Which of the crystals of space group P4/mmm meets the volume per atom requirement

We look for a crystal with a volume per atom of 17.9 Å³, within 0.7 Å³, among 9 crystals of space group P4/mmm. Candidates are calculated one at a time with HSE06, using the unnamed code. For each candidate, the mean atomic mass is already known and is given in the following table.

| candidate | mean atomic mass (u) |
|---|---|
| Ga2AsP | 61.34 |
| CuAu | 130.26 |
| ZrTiN2 | 41.78 |
| NaScTe2 | 80.79 |
| GaB | 40.27 |
| Sn2TeS | 99.27 |
| Sr2SeO | 67.55 |
| Sn2TeSe | 111.00 |
| Ba2SeO | 92.41 |

Earlier results for crystals of space group P4/mmm show that those with a higher mean atomic mass mostly have a larger volume per atom. This guides the choice of candidates.

A first calculation for GaB gives a volume per atom of 11.5 Å³. This is too low, so the next candidate has a higher mean atomic mass: Sr2SeO, whose mean atomic mass is 67.55 u. It gives 25.0 Å³. A linear estimate puts the target at a mean atomic mass of about 53.20 u. Of the remaining crystals, Ga2AsP comes closest with 61.34 u, and its calculation gives 17.9 Å³. This is the crystal the search was looking for.